Which of 10 crystals with the wurtzite structure has a band gap of 4.9 eV, within 0.2 eV? The band gap is calculated with PBE0 in VASP 6.6.1, one candidate at a time. Structures were not relaxed with the method used here but earlier, with PBE.

The following table gives the mean atomic mass, which is known in advance for all candidates:

```
candidate  mean atomic mass (u)
BeO                          13
BeTe                         68
MnSe                         67
SiC                          20
BeSe                         44
InSb                        118
BeS                          21
HgS                         116
SnC                          65
InP                          73
```

For crystals with the wurtzite structure, the mean atomic mass and the band gap mostly move in opposite directions in earlier results, with a higher mean atomic mass going with a smaller band gap. The choice below follows this.

We start with BeS. Its band gap comes out as 5.4 eV.

Too high. A higher mean atomic mass is needed, so BeSe (44 u) is next, giving 4.9 eV.

Here the search ends, since this is the crystal we wanted.